## Screening crystals that contain tellurium for a target effective hole mass

The target is an effective hole mass of 0.6 mₑ, within 0.1 mₑ, among 10 crystals that contain tellurium. We evaluate the candidates singly with LDA in Quantum ESPRESSO.

The following table collects the minimum direct gap of the candidates, taken from earlier calculations.

```json
[
  {"candidate": "Be2TeSe", "structure": "I-42d", "minimum direct gap (eV)": 1.97},
  {"candidate": "Ga2CdTe4", "structure": "I-4", "minimum direct gap (eV)": 1.09},
  {"candidate": "MgCd2Te2Se", "structure": "P3m1", "minimum direct gap (eV)": 0.76},
  {"candidate": "LiGaTe2", "structure": "I-42d", "minimum direct gap (eV)": 1.78},
  {"candidate": "BeCd2Te2Se", "structure": "P3m1", "minimum direct gap (eV)": 0.50},
  {"candidate": "CdTe", "structure": "zinc blende", "minimum direct gap (eV)": 0.60},
  {"candidate": "MoTeSe", "structure": "P6_3mc", "minimum direct gap (eV)": 1.32},
  {"candidate": "CaZnHgTe3", "structure": "P3m1", "minimum direct gap (eV)": 0.39},
  {"candidate": "Zr2TeSO2", "structure": "P2_1", "minimum direct gap (eV)": 1.95},
  {"candidate": "Zn4Te3Se", "structure": "P-43m", "minimum direct gap (eV)": 1.01}
]
```

The search draws on earlier results for crystals that contain tellurium, in which the effective hole mass is mostly larger where the minimum direct gap is larger. For Ga2CdTe4, the first candidate, we obtain an effective hole mass of 0.2 mₑ. Too low. The next candidate, Zr2TeSO2, has a larger minimum direct gap (1.95 eV) and yields 0.6 mₑ. This crystal is the one the search looks for, so it ends here.